Among 12 crystals of four elements, a crystal with a minimum direct gap of 0.5 eV, within 0.1 eV, is sought. Candidates are calculated one after the other with PBEsol in VASP.

The mean atomic mass of each candidate is already known and is listed below.

\begin{tabular}{lrr}
\hline
candidate & structure & mean atomic mass (u) \\
\hline
Sc2AlGaN4 & I-4 & 30.3 \\
Li16Ta2As8O & R-3 & 40.3 \\
Ba2H3NO6 & P-62m & 32.3 \\
Cs4NiPdSb4 & C2/m & 118.4 \\
BaCdC2O6 & R-3m & 37.0 \\
Sc2GaInN4 & Pm & 41.3 \\
AuPTe2O8 & P2 & 50.9 \\
AlInAu2S4 & P222\_1 & 83.0 \\
Ti2SnPbO6 & Fm-3m & 51.8 \\
BaSrAsI & R3m & 106.7 \\
Na3CaBiSe4 & P-43m & 70.4 \\
HfGe2SnO6 & I4/m & 53.8 \\
\hline
\end{tabular}

In choosing candidates, use is made of earlier results for crystals of four elements, in which a smaller minimum direct gap was mostly found where the mean atomic mass was higher.

1. A first calculation was made for BaCdC2O6, giving 2.7 eV.
2. Since the result was too high, Cs4NiPdSb4 was chosen next for its higher mean atomic mass of 118.4 u. A value of 0.6 eV was obtained.

With this result, the crystal sought is identified, and the search is stopped.